The question was at which strain along [100] under uniaxial stress the band gap of GeSnO4 (Pmn2_1) would be 2.683 eV, with a tolerance of 0.010 eV. It was answered by runs with mBJ in VASP. The crystal structures had been relaxed beforehand with PBEsol. At no setting other than -2, -1, 0, +1 and +2 % was a run possible.

The run at 0 % came first and gave 2.752 eV.

The result exceeded the target, but one run alone did not indicate the direction. A second run at +1 % gave 2.679 eV.

This lay within the tolerance, and no further settings were tried.

Interpolation between the runs placed the exact value of 2.683 eV at roughly +0.95 %.